At which strain along [010] under uniaxial stress does the volume per atom of In5AsP4 (Imm2) come to 27.12 Å³, within 0.03 Å³? This was answered with GFN1-xTB calculations in tblite. Runs were possible only at -3, -1.5, 0, +1.5 and +3 %.

The search started at 0 %, which gave 26.86 Å³. The value so far was too low. Since stretching a crystal usually gives it more volume, the next run used +1.5 %, which gave 27.00 Å³. A straight line through the last two runs reached the target at about +2.8 %. The nearest available setting, +3 %, gave 27.12 Å³. As this lay within the tolerance, the search stopped here, having used three runs.

The runs were carried out in the following order.

```
strain (%),volume per atom (Å³)
0,26.86
1.5,27.00
3,27.12
```